A target band gap among crystals of space group C2/m

Among 10 crystals of space group C2/m, we look for one with a band gap of 1.13 eV, to within 0.06 eV. Calculations use optB88-vdW in CP2K 2026.2, one candidate per run. These calculations start from structures that had already been relaxed with PBE.

Here are the candidates with their known mean atomic masses:

```
candidate,mean atomic mass (u)
NbW2Si6,69.90
SiGe3O8,31.16
SiGe4,63.72
Zr8CN7,52.49
Ti3SiO8,24.97
Sc5InN6,35.30
HfNbAl4C6,37.62
ZrTa2N3,82.52
WP2,81.93
SiSn3O8,42.68
```

For crystals of space group C2/m, earlier results show that the band gap is mostly smaller where the mean atomic mass is higher. We let this guide the search.

First up is WP2, which gives 0.00 eV.

The result is below the target, which points to a crystal with a lower mean atomic mass. For SiSn3O8, with a mean atomic mass of 42.68 u, the value obtained is 1.11 eV.

The value is within the tolerance, so the search ends with this crystal after two runs.